At which pressure does the volume per atom of Al4C3 (R-3m) reach 10.5 Å³, within 0.1 Å³? Calculations with LDA in CP2K answer this. The available settings are 0, 2, 4 and 8 GPa, and no others can be run.

The search starts at 2 GPa. The result is 10.9 Å³. The current result is too high, and pressure lowers the volume per atom. The search therefore continues with 8 GPa, which gives 10.6 Å³. This is within the tolerance, and the search ends after two runs.